Which of 8 crystals that contain sodium has a minimum direct gap of 2.63 eV, within 0.10 eV? You calculate the minimum direct gap for one candidate at a time with LDA in Quantum ESPRESSO. You start from structures that were already relaxed with PBE.

For each candidate you already know the mean atomic mass, as listed here.

| candidate | structure | mean atomic mass (u) |
|---|---|---|
| Na2TaSbO6 | R-3 | 44 |
| Na4VSbAs4 | I222 | 56 |
| Na3VH6O7 | R3 | 14 |
| Na8SeS3 | Pm-3m | 30 |
| Na3NbH6O7 | R3 | 16 |
| Na5ICl4 | P4/mmm | 38 |
| NaLiLa2Se4 | P4/mmm | 78 |
| Na3TaH6O7 | R3 | 22 |

Earlier results for crystals that contain sodium show that a higher mean atomic mass mostly goes with a smaller minimum direct gap. We use this to choose the next candidate. For Na3TaH6O7, the first candidate, you obtain 4.45 eV. Since the value exceeds the target, Na2TaSbO6 comes next, with a higher mean atomic mass of 44 u. It gives 2.83 eV. To bring the value down, you take Na4VSbAs4, with a higher mean atomic mass (56 u), and obtain 1.11 eV. After three runs, the search stops. The results and the search rule put the mean atomic mass of the wanted crystal between 44 u and 56 u. No untried candidate falls in this window, so the search returns no crystal. Of all results, Na2TaSbO6 comes closest, with 2.83 eV.